## A search over the strain along [0001] under uniaxial stress for a chosen volume per atom of Cd3TeSe2 (P3m1)

At which strain along [0001] under uniaxial stress does the volume per atom of Cd3TeSe2 (P3m1) reach 30.42 Å³, within 0.01 Å³? We answer this with a series of PBEsol calculations in VASP. Runs were possible at 0, +0.75, +1.5 and +2.25 % and at no other settings, which limits the question to these points.

At 0 %, the initial run gives 30.16 Å³.

The value so far was too low. Because stretching a crystal usually gives it more volume, the next run used +1.5 %, which gave 30.33 Å³.

A straight line through the last two runs reaches the target at about +2.29 %. The nearest available setting is +2.25 %, which gives 30.42 Å³.

The value is therefore acceptable, and the search concludes after three runs in total.